At which pressure does the mean nearest-neighbour distance of NaBi (P4/mmm) reach 3.4152 Å, within 0.0020 Å? You answer this with r2SCAN calculations in GPAW. Only the settings 0, 0.5, 1 and 1.5 GPa are available for runs.

A first calculation at 1.5 GPa gives 3.3718 Å. The current value is too low. From physics we know that pressure usually brings the atoms closer together, so 0.5 GPa is the sensible next choice. It yields 3.4016 Å. A linear estimate from the last two runs points to about 0.04 GPa. You take the closest setting, 0 GPa, and get 3.4155 Å. The value is within the tolerance, and the search ends after three runs.